The question is at which biaxial strain in the (001) plane the density of Ta5NbN6 (Imm2) reaches 13.071 g/cm³, within 0.020 g/cm³. I answered it with PET-OMat-S calculations in UPET. I can only run it at -0.8, 0, +0.8 and +1.6 %.

The first run, at 0 %, gives 12.934 g/cm³. Right now the value is too low. Since stretching a crystal usually lowers its density, I moved to -0.8 %. The value there is 13.063 g/cm³. This one is within the tolerance. The search is finished.